This section describes how I searched for the biaxial strain in the (0001) plane at which the phonon-limited electron mobility at 300 K normal to the strained plane of GaN (wurtzite) equals 1448.1 cm²/(V s) within 8.0 cm²/(V s), with calculations at the PBEsol level in Quantum ESPRESSO. Mobilities combine HSE06 bands (VASP) with GGA electron–phonon couplings (Quantum ESPRESSO). Only 0, +1, +2 and +3 % can be used as settings.

Starting at 0 %, I obtain 1481.2 cm²/(V s). First run: an extreme setting, and the value is too high. There is nothing further out in that direction, so the search moves the other way. +2 % gives 1392.4 cm²/(V s). A linear estimate from the last two points gives about +0.7 %, so I chose the nearest available setting, +1 %. This yields 1452.5 cm²/(V s). This is within the tolerance of the target, so I stopped the search here.